Which share of Cd replaced by Mg brings the mean nearest-neighbour distance of Cd3Hg2Te3S2 (Cm) to 2.5950 Å, give or take 0.0020 Å? The answer comes from LDA calculations in the unnamed plane-wave code. At present, the runs are limited to 0, 33.3, 66.7 and 100 %.

At 100 %, the starting run gives 2.5741 Å. Starting from an end of the range produced a value that was too low, so all remaining candidates lie on one side. Next in line is 33.3 %, with a result of 2.5959 Å. That result is close enough to 2.5950 Å, and the search stops after two runs. The value of 2.5950 Å itself would fall at about 36.1 %, by interpolation between the runs.